Among 11 crystals of two elements, which has a Debye temperature of 596.3 K? We accept a deviation of 10.0 K. The Debye temperature comes from LDA calculations in SIESTA, one candidate at a time. Each candidate's mean nearest-neighbour distance, taken from earlier calculations:

| candidate | structure | mean nearest-neighbour distance (Å) |
|---|---|---|
| AlAs | zinc blende | 2.4497 |
| ZrS | WC type | 2.5989 |
| ZrRu | CsCl type | 2.7839 |
| InTe | NiAs type | 3.0866 |
| Al2Co | P4/mmm | 2.4028 |
| Ag3Pd | P-6m2 | 2.7802 |
| PbO | rock salt | 2.5751 |
| InAs | wurtzite | 2.6212 |
| LiCl | rock salt | 2.4881 |
| ZnRh | CsCl type | 2.5505 |
| AgI | wurtzite | 2.7702 |

Earlier results for crystals of two elements link the two properties: a larger mean nearest-neighbour distance usually means a lower Debye temperature. We use this to choose.

The first candidate is ZrS. Its Debye temperature comes out as 520.8 K. The value is too low. Next comes LiCl, whose mean nearest-neighbour distance is smaller, at 2.4881 Å. It gives 478.9 K. With LiCl, the value moved away from the target. So the mean nearest-neighbour distance does not settle the result by itself. We keep searching. Since the value is too low, the next candidate has a smaller mean nearest-neighbour distance. That is Al2Co, with 2.4028 Å. Its result is 600.4 K. This crystal fits. No further candidate is needed.